Volume per atom of HgCdSe2 (P-4m2) as a function of biaxial strain in the (001) plane, and where it meets the target

At what biaxial strain in the (001) plane does the volume per atom of HgCdSe2 (P-4m2) come to 30.09 Å³, within 0.05 Å³? The runs below, done with PET-OMat-S in UPET, answer this. I should say that runs are possible at -4.5, -3, -1.5 and 0 % and at nothing in between.

I started at −3 %, which gave 29.76 Å³. The value so far is too low. Since stretching a crystal usually gives it more volume, the next setting belongs on the side that corrects this, so I tried −1.5 %, which gives 30.09 Å³. That meets the target within the tolerance, so there was no need to go further. In all, the search used two runs.